Screening crystals with the half-Heusler structure for a target band gap

One candidate at a time, the band gap of 8 crystals with the half-Heusler structure is calculated with PBE0@PBE in GPAW 26.7.0 until one lies within 0.090 eV of 2.582 eV. Before these calculations, all structures were relaxed with PBEsol.

Already known for all candidates, the mean atomic mass is listed below.

| candidate | mean atomic mass (u) |
|---|---|
| NaLiS | 20.66 |
| LiMgN | 15.08 |
| LiMgBi | 80.08 |
| HfPtSi | 133.89 |
| LiMgSb | 51.00 |
| LiZnN | 28.78 |
| LiMgAs | 35.39 |
| ZrPtGe | 119.64 |

Among crystals with the half-Heusler structure, a higher mean atomic mass has mostly gone with a smaller band gap in earlier results. The choice of candidates follows this trend. A first calculation, for ZrPtGe, yields a band gap of 2.078 eV. This is too low, so a crystal with a lower mean atomic mass is next: LiMgBi, with 80.08 u. It gives 1.761 eV. Moving away from the target, the result for LiMgBi goes against the rule of thumb, and the mean atomic mass is evidently not all that counts. The search goes on. Since the result is below the target, the next candidate has a lower mean atomic mass. The choice is LiMgAs (35.39 u), which gives 2.570 eV. That value lies close enough to 2.582 eV, and this crystal ends the search after three runs.